We want to find the thickness of a film with (0001) faces at which Rb3As (P6_3/mmc) has a mean nearest-neighbour distance of 3.5494 Å, to within 0.0020 Å, using r2SCAN calculations in the unnamed code. Calculations are available only at the following settings: 5.4, 10.9, 16.3 and 21.8 Å.

Starting at 5.4 Å, the result is 3.6239 Å. Starting at the limit of the range, the first run gave too high a value. The remaining settings all lie on one side of it. Of these, 16.3 Å comes next. Its run gives 3.5508 Å. With that, the target is met within the tolerance, and the search ends.